### Screening crystals of space group P-43m that contain nitrogen for a wanted value of density

The task is to pick from 13 crystals of space group P-43m that contain nitrogen one whose density is 4.29 g/cm³, to within 0.07 g/cm³. I run PET-MAD-S 1.6 calculations in UPET for one candidate after another.

Below is the mean atomic mass of every candidate, known before the search.

```
candidate  mean atomic mass (u)
Al4PN3                     22.6
B4AsN3                     20.0
Mg4HfN4                    36.9
In4As3N                    87.3
InB3N4                     25.4
Sc3InN4                    38.2
ScIn3N4                    55.7
Y3SiBrN4                   47.9
AlIn3N4                    53.4
In4P3N                     70.8
LiZnN                      28.8
B4As3N                     35.3
Ga4AsN3                    49.5
```

Earlier results for crystals of space group P-43m that contain nitrogen show that those with a higher mean atomic mass mostly have a higher density. I use this to choose the next candidate. First I calculate In4P3N: 5.16 g/cm³. The result is above the target. Next I try AlIn3N4, whose mean atomic mass is lower (53.4 u), and obtain 6.29 g/cm³. This is against the rule of thumb: AlIn3N4 lies further from the target. Other factors besides the mean atomic mass matter, so I keep searching. To bring the value down I need a lower mean atomic mass, so I calculate B4AsN3 (20.0 u) and find 4.27 g/cm³. This is the crystal I was looking for, found after three runs.